Determination of the biaxial strain in the (001) plane that yields a prescribed band gap in Zn3CdO4 (Cm)

At which biaxial strain in the (001) plane does the band gap of Zn3CdO4 (Cm) come to 1.81 eV, within 0.01 eV? This is determined below with HSE06@PBE in GPAW. The geometries used here had been obtained beforehand by relaxation with PBE. The settings considered here are restricted to 0, +0.75, +1.5 and +2.25 %.

The first run, at 0 %, yields 1.92 eV. The first calculation used the setting at one end of the range and gave a value above the target. The search was accordingly restricted to the remaining side, where +1.5 % yielded 1.85 eV. From a straight line through the two most recent results, the target is expected at about +2.36 %. The run is made at +2.25 %, the nearest available setting, and gives 1.81 eV. This lies within the tolerance, and the search was concluded after three runs.